## The volume per atom of IrRu6 (P-3m1) as a function of pressure

We look for the pressure at which the volume per atom of IrRu6 (P-3m1) reaches 13.881 Å³, within 0.010 Å³, using SevenNet-l3i5 in SevenNet 0.13.0. We can run at 0, 1.5, 3 and 6 GPa only.

At 0 GPa, the first result is 14.014 Å³. It is known that pressure lowers the volume per atom. As the current value is too high, the search moves to 1.5 GPa and obtains 13.950 Å³. The linear estimate from the last two runs is about 3.1 GPa. At 3 GPa, the nearest setting available, the result is 13.887 Å³. This lies within the tolerance of the target, so the search ends after three runs.